### Screening crystals of the CsCl type that contain silicon for a target density

We look among 12 crystals of the CsCl type that contain silicon for one with a density of 5.02 g/cm³, within 0.30 g/cm³. The candidates are calculated one after the other with PBE, using VASP.

As a guide, the table below shows the mean atomic mass of each candidate, known beforehand.

<table>
<tr><th>candidate</th><th>mean atomic mass (u)</th></tr>
<tr><td>WSi</td><td>106</td></tr>
<tr><td>RuSi</td><td>65</td></tr>
<tr><td>TaSi</td><td>105</td></tr>
<tr><td>SiC</td><td>20</td></tr>
<tr><td>MnSi</td><td>42</td></tr>
<tr><td>SiBr</td><td>54</td></tr>
<tr><td>SiF</td><td>24</td></tr>
<tr><td>SrSi</td><td>58</td></tr>
<tr><td>SiBi</td><td>119</td></tr>
<tr><td>RbSi</td><td>57</td></tr>
<tr><td>TiSi</td><td>38</td></tr>
<tr><td>SiN</td><td>21</td></tr>
</table>

For crystals of the CsCl type that contain silicon, previous results indicate that the density is mostly higher where the mean atomic mass is higher. The search makes use of this when choosing the next crystal.

1. The search begins with MnSi, for which the calculation gives 6.31 g/cm³.
2. Since the value exceeds the target, the next candidate should have a lower mean atomic mass. This is SiF, at 24 u, which yields 2.82 g/cm³.
3. Assuming a straight line through the last two results gives an estimated mean atomic mass of 35 u. Of the candidates still open, TiSi, with 38 u, is closest. It gives 4.18 g/cm³.

At this point the search stops. To fit, a crystal would need a mean atomic mass somewhere between 38 u and 42 u, as the rule behind the search and the values obtained so far suggest. None of the untried candidates has a mean atomic mass in that interval. The nearest value was 4.18 g/cm³, for TiSi.